# Screening of crystals that contain antimony for a target minimum direct gap

It was to be determined which of 11 crystals that contain antimony has a minimum direct gap of 1.2 eV within 0.1 eV. Candidates were calculated one after the other using Elk at the WC level. The calculations were based on structures relaxed in advance with r2SCAN. The mean atomic mass was available for every candidate in advance and is tabulated below.

| candidate | structure | mean atomic mass (u) |
|---|---|---|
| B3Sb2As | Imm2 | 58 |
| ZrTiCo2Sb2 | P-4m2 | 83 |
| KLi2Sb | Heusler | 44 |
| Al3Sb2As | P3m1 | 67 |
| NaLi2Sb | Heusler | 40 |
| Al3SbAs2 | P3m1 | 59 |
| GaAlSb2 | R3m | 85 |
| BSb | zinc blende | 66 |
| LiZnSb | P6_3mc | 65 |
| Li2TlSb | Heusler | 85 |
| Al2InSbP2 | Imm2 | 59 |

In earlier results for crystals that contain antimony, candidates with a higher mean atomic mass mostly showed a smaller minimum direct gap. The search is directed accordingly.

GaAlSb2 was calculated first, yielding a minimum direct gap of 0.2 eV.

The value falls short of the target. Accordingly, LiZnSb, whose mean atomic mass is lower at 65 u, was calculated next and yielded 0.4 eV.

A result below the target was obtained, so KLi2Sb was selected, having a lower mean atomic mass of 44 u. The calculation gave 1.6 eV.

A result above the target was obtained, so B3Sb2As was selected, having a higher mean atomic mass of 58 u. The calculation gave 1.2 eV.

This crystal is therefore the one that was sought, and the search is ended.